Finding the biaxial strain in the (001) plane that gives TaSbO5 (P2/m) a set band gap

We want the biaxial strain in the (001) plane at which the band gap of TaSbO5 (P2/m) reaches 0.238 eV, within 0.020 eV. PBE calculations in GPAW answer this. Only a fixed set of settings is available: 0, +0.8, +1.6 and +2.4 %.

We begin with 0 %. This gives 0.561 eV. The first run used a setting at one end of the range and gave a value that is too high. Only settings on one side remain. The next run therefore uses +0.8 %, which gives 0.459 eV. The last two runs give a linear estimate of about +2.53 %. We choose +2.4 %, the closest setting, and find 0.227 eV. We are within the tolerance now, and the search stops after three runs.